At which volume per atom does the pressure of Be (Pm-3m) come to 6.7 GPa, to within 0.7 GPa? We answer this question with BLYP calculations in the unnamed plane-wave code. The admissible settings for a run are 9.672, 10.093, 10.514, 10.934 and 11.775 Å³. No other values can be treated.

Starting at 11.775 Å³, we obtain −6.3 GPa. Because a smaller volume means a higher pressure, a result that is too low tells us on which side of the current setting to look. The next run uses 10.514 Å³ and yields 0.0 GPa. A straight line through the last two runs reaches the target at about 9.17 Å³. The nearest available setting is 9.672 Å³, which gives 6.8 GPa. This agrees with the target within the tolerance, and the search concludes.

For reference, the table below lists every run described above, in the order in which it was made.

```
volume per atom (Å³)  pressure (GPa)
11.775                          −6.3
10.514                           0.0
9.672                            6.8
```